The following runs, performed with PBE in VASP, seek the biaxial strain in the (001) plane that brings the band gap of Na7LiB4O10 (P1) to 3.725 eV, with a tolerance of 0.006 eV. Calculations are available only at the following settings: -2, -1, 0, +1 and +2 %.

At 0 %, the initial calculation yields 3.674 eV. This is below the target. Since a single run does not show which direction to take, a second run is made at -2 %. It gives 3.728 eV. With this result inside the tolerance, the search is complete after two runs. By interpolation between the results, the setting for exactly 3.725 eV is estimated at about -1.89 %.